I want to find, among 11 copper-doped crystals, one with a substitution energy of 7.214 eV, within 0.200 eV. I compute the candidates one after another with PBEsol in VASP.

From earlier calculations I already have the distance to the site's neighbours for every candidate:

```
candidate   crystal structure                                                               defect  mean distance to neighbours (Å)
NbRu3                  P4/mmm  Cu-doped, −1.6% biaxial strain in the (001) plane, cell of 32 atoms                            2.704
ZnSnO3                    R-3                                           Cu-doped, cell of 40 atoms                            2.133
Ba2CoWO6                Fm-3m                                           Cu-doped, cell of 40 atoms                            2.101
CoNiSi4                P4/mmm                                           Cu-doped, cell of 24 atoms                            2.373
Mg2Hf3O8               P6_3mc                                           Cu-doped, cell of 26 atoms                            2.045
PtSb2                    Pa-3                                           Cu-doped, cell of 24 atoms                            2.650
Al2O3                    R-3c                                           Cu-doped, cell of 40 atoms                            1.986
MgZn3Se2S2               P3m1                                           Cu-doped, cell of 32 atoms                            2.370
Pd2Pt                   P-3m1                                           Cu-doped, cell of 27 atoms                            2.716
Mg3H3N                  Pm-3m                                           Cu-doped, cell of 28 atoms                            2.029
Mg5Au                     R32                                           Cu-doped, cell of 24 atoms                            3.018
```

Earlier results for copper-doped crystals show that those with a larger distance to the site's neighbours mostly have a lower substitution energy. I use this to guide the choice of the next candidate.

Run 1: Cu-doped Ba2CoWO6, with a substitution energy of 0.767 eV. The last value is too low. I continue with Cu-doped Al2O3, whose distance to the site's neighbours of 1.986 Å is smaller, and get 7.208 eV. The result is close enough to 7.214 eV, so this crystal is my answer.